Calculations with PBEsol in VASP were used to find the biaxial strain in the (0001) plane at which AlIn3P4 (R3m) has a density of 4.331 g/cm³, within 0.010 g/cm³. Runs can be performed at -2, -1, 0, +1 and +2 %, and at no other setting.

The initial run at +1 % resulted in 4.208 g/cm³. So far the result is too low. It is known that stretching a crystal usually lowers its density. The search therefore moves to 0 %. There the value is 4.267 g/cm³. Drawing a straight line through the last two results gives about -1.1 % for the target. The closest setting available, -1 %, gave 4.328 g/cm³. This lies within the tolerance of the target value. No further runs are needed.